Here the question is which of 12 crystals that contain aluminium reaches a band gap of 2.5 eV, give or take 0.3 eV. The band gap is computed for one candidate at a time, with r2SCAN+D3(BJ) in GPAW. The crystal structures used here had been relaxed beforehand with PBE+D3(BJ).

For all candidates, the mean atomic mass is known in advance:

```
candidate           mean atomic mass (u)
Al2In4Se3S3 (Cm)                   70.53
AlB7N8 (P-6m2)                     13.42
AlPTe4 (I222)                      94.73
AlPS4 (I222)                       31.03
Al3GaB4N8 (Pmm2)                   19.12
AlBAs2 (P-6m2)                     46.91
AlCuBr2Cl2 (Cm)                    53.54
AlCuAsI (R3m)                      73.09
AlHO2 (Pnma)                       15.00
AlHO2 (Pnnm)                       15.00
AlBAsN (P-6m2)                     31.68
AlGa4In3Se8 (P3m1)                 80.13
```

For crystals that contain aluminium, earlier results suggest that the band gap is mostly smaller where the mean atomic mass is higher. We use this as a guide. The first candidate is AlGa4In3Se8, and its band gap comes out as 1.1 eV. Because the last result is too low, the next choice is Al2In4Se3S3, a crystal with a lower mean atomic mass (70.53 u). It gives 1.6 eV. A linear estimate from the last two results places the target near a mean atomic mass of 53.25 u. The nearest remaining candidate is AlCuBr2Cl2 (53.54 u), which yields 2.0 eV. We next take AlBAsN, whose mean atomic mass of 31.68 u is closest to the linear estimate of 32.30 u from the last two results. It gives 0.8 eV. AlBAsN does not follow the rule of thumb, since its result lies further from the target. So the mean atomic mass is not all that counts, and the search continues. Because the last result is too low, the next choice is AlB7N8, a crystal with a lower mean atomic mass (13.42 u). It gives 3.0 eV. From a straight line through the two most recent results, the target corresponds to a mean atomic mass of about 17.57 u. The closest remaining crystal is Al3GaB4N8 (19.12 u), with a result of 2.8 eV. With this result inside the tolerance, the search stops here, after six runs.